Target for this series: a Fermi velocity of 3.024 ×10⁵ m/s for Ti (bcc), within 0.009 ×10⁵ m/s, by adjusting the pressure. Calculations are done with LDA in Elk. All calculations start from geometries relaxed with PBE. The accessible settings are limited to 0, 1.5, 3 and 6 GPa, and the answer is therefore confined to these values.

At 6 GPa, the result was 3.186 ×10⁵ m/s.

Because the first run was made at the extreme setting and its result was too high, the search can proceed in one direction only. The run at 1.5 GPa followed and gave 3.046 ×10⁵ m/s.

The direction was correct but the step too small. Continuing to 0 GPa gave 3.000 ×10⁵ m/s.

No available setting gives a result within the tolerance. The two settings on either side of the target of 3.024 ×10⁵ m/s are 0 GPa and 1.5 GPa, and the closer of them is 1.5 GPa, which gave 3.046 ×10⁵ m/s. Linear interpolation between their results indicates a setting of about 0.8 GPa.